Among 10 crystals that contain copper, we want one with a maximum zone-centre phonon frequency without LO shift of 205.65 cm⁻¹, give or take 10.00 cm⁻¹. The calculations use PBEsol in the unnamed plane-wave code and treat one candidate per run.

We start from the mean nearest-neighbour distance of the candidates, taken from earlier calculations and collected in the table below.

| candidate | structure | mean nearest-neighbour distance (Å) |
|---|---|---|
| Cu2SiSnP4 | I-4 | 2.278 |
| Al3NiCu2 | P4/mmm | 2.512 |
| Ga2Cu2Te3S | C2 | 2.388 |
| AlIn2Cu3O6 | C2/m | 1.895 |
| CuAgSn2 | Pmm2 | 2.733 |
| Ti2Al2NiCu2Pt | P-4m2 | 2.573 |
| CuIrW2 | Pmm2 | 2.686 |
| Cu2B2Te3S | C2 | 2.146 |
| Al12CuRu | Amm2 | 2.558 |
| Ba2NiCu2Se2O2 | I4/mmm | 2.341 |

In earlier results for crystals that contain copper, the maximum zone-centre phonon frequency without LO shift has mostly been lower where the mean nearest-neighbour distance is larger, so the mean nearest-neighbour distance serves as a guide for picking candidates.

For the first candidate, Cu2B2Te3S, the calculation gives 595.82 cm⁻¹. Too high, so we choose a larger mean nearest-neighbour distance. The next candidate is CuAgSn2 (2.733 Å), which gives 202.64 cm⁻¹. That settles it after two runs: this crystal is the one we were looking for.